This search looks for the biaxial strain in the (110) plane that gives CuAg3I4 (P-43m) a volume per atom of 34.70 Å³, within 0.03 Å³. Each run is a calculation with GFN1-xTB in tblite. Runs were possible at a fixed set of values, namely 0, +0.8, +1.6 and +2.4 %.

The search begins at +0.8 %, which gives 34.49 Å³.

The result is too low. Basic physics says that stretching a crystal usually gives it more volume. This makes +1.6 % the sensible next setting. It returns 34.71 Å³.

It lies within the tolerance of the target. No further run is needed.